Crystals that contain thallium: a search on mean nearest-neighbour distance

Target: a mean nearest-neighbour distance of 2.688 Å, within 0.050 Å. The candidates are 11 crystals that contain thallium. We run PBEsol calculations in VASP, one crystal after another.

The table below gives the known mean atomic mass of each candidate.

| candidate | mean atomic mass (u) |
|---|---|
| Tl2SnCl6 (Fm-3m) | 82 |
| YTl (CsCl type) | 147 |
| Rb2ScTlCl6 (Fm-3m) | 63 |
| Zn3TlAs2P (P-6m2) | 83 |
| Cs2InTlCl6 (P4/mmm) | 80 |
| TlHO2 (Pa-3) | 59 |
| La3ZnTl2 (P-3m1) | 148 |
| Tl2FeGeTe4 (I-42m) | 131 |
| AlGaTlSb3 (P3m1) | 111 |
| Mn3TlAuO8 (Cm) | 53 |
| Ti2TlSbO6 (Amm2) | 52 |

We pick candidates using earlier results for crystals that contain thallium. In that group, mean atomic masses and mean nearest-neighbour distances mostly rise together.

For Zn3TlAs2P, the first candidate, we get 2.485 Å.

The value falls short. AlGaTlSb3 has a higher mean atomic mass, namely 111 u. We calculate it and get 2.693 Å.

This crystal matches the target within the tolerance. The search is done.